Among 9 crystals of space group Pm, we look for one with a Fermi velocity of 8.64 ×10⁵ m/s, within 0.30 ×10⁵ m/s. Each candidate is calculated in turn, using PBEsol in VASP 6.6.1.

Earlier calculations give the following values of volume per atom for the candidates.

| candidate | volume per atom (Å³) |
|---|---|
| Zr2CoCu | 16.415 |
| Ti2CoCu | 13.207 |
| ZrTiNi2 | 14.796 |
| ScNbNi2 | 14.738 |
| ZrTiSiGe | 16.522 |
| ZrNbNi2 | 15.141 |
| In2CuSn | 21.561 |
| Nb2CoCu | 14.018 |
| Pb3Sb | 29.476 |

Among crystals of space group Pm, a larger volume per atom has mostly gone together with a higher Fermi velocity in earlier results, and we use this to choose.

For the first candidate, ZrNbNi2, the calculation gives 1.89 ×10⁵ m/s.

That is too low, so next we take a crystal with a larger volume per atom: In2CuSn, whose volume per atom is 21.561 Å³. It gives 8.91 ×10⁵ m/s.

That matches 8.64 ×10⁵ m/s within the tolerance, so this crystal is the one sought, found after two runs.